### Screening crystals of space group R-3m for a chosen volume per atom

I searched 12 crystals of space group R-3m for one with a volume per atom of 10.526 Å³, allowing 0.500 Å³ either way. The volume per atom of each candidate came from a separate PBEsol calculation in Quantum ESPRESSO 7.5.

The table below gives the mean atomic mass of each candidate, which was known in advance.

| candidate | mean atomic mass (u) |
|---|---|
| Ti2CrWC4 | 47.45 |
| Co2Ni2Pd | 68.33 |
| PbCN2 | 61.81 |
| SrCaTe2 | 95.72 |
| CoCu2Ag | 73.47 |
| Li3Fe3PdO8 | 28.18 |
| Ir4SiGe | 144.93 |
| Hg2SeS | 128.05 |
| Sc2AlInN4 | 35.97 |
| Ti2CO | 30.94 |
| CdPbS2 | 95.93 |
| Zr2TiNb2N5 | 48.62 |

Earlier results for crystals of space group R-3m show that those with a higher mean atomic mass mostly have a larger volume per atom. That gives a sensible way to choose which candidate to try. The first candidate is Hg2SeS, and its volume per atom comes out at 21.569 Å³. Too high, so the next choice is a crystal whose mean atomic mass is lower. That is CoCu2Ag, at 73.47 u, and it comes out at 12.570 Å³. From a linear estimate based on the last two results, a mean atomic mass of about 61.07 u is needed. Among the remaining crystals PbCN2, at 61.81 u, is nearest to that. It gives 16.952 Å³. The rule of thumb did not hold for PbCN2, whose value moved away from the target. The mean atomic mass is only part of the picture, and the search goes on. To bring the result down, we choose Li3Fe3PdO8, whose mean atomic mass of 28.18 u is lower. Its result is 9.769 Å³. A straight line through the last two results puts the target at a mean atomic mass of about 31.72 u. Of the crystals left, Ti2CO comes nearest (30.94 u), and it gives 9.776 Å³. The result is below the target. I therefore moved to a crystal with a higher mean atomic mass, namely Sc2AlInN4 (35.97 u), which gives 10.794 Å³. This crystal is the answer, since its result is within the tolerance of the target.